## Looking through crystals that contain nickel for a wanted Fermi velocity

The task is to pick out, from 9 crystals that contain nickel, a crystal whose Fermi velocity is 2.17 ×10⁵ m/s within 0.20 ×10⁵ m/s. Candidates are run one after another with SCAN+rVV10 in VASP.

The candidates and their mean nearest-neighbour distances, known from earlier runs:

| candidate | structure | mean nearest-neighbour distance (Å) |
|---|---|---|
| FeNiPd2 | P2/m | 2.5973 |
| FeNiPt2 | P2/m | 2.6015 |
| NiO | CsCl type | 2.2333 |
| NiRh2 | Immm | 2.5649 |
| NiAuSnSb | P3m1 | 2.6219 |
| FeNi | P4/mmm | 2.4853 |
| InNiAuSn | P3m1 | 2.5997 |
| FeCo2Ni | P2/m | 2.4540 |
| NiAuPdSn | P3m1 | 2.5066 |

In earlier results for crystals that contain nickel, a higher Fermi velocity was mostly found together with a larger mean nearest-neighbour distance. This steers the choice.

1. For FeCo2Ni, taken first, the calculated Fermi velocity is 3.59 ×10⁵ m/s.
2. That is above the target. Moved to a smaller mean nearest-neighbour distance with NiO, at 2.2333 Å. Result: 2.10 ×10⁵ m/s.

This is the crystal sought (target 2.17 ×10⁵ m/s). Search stopped after two runs.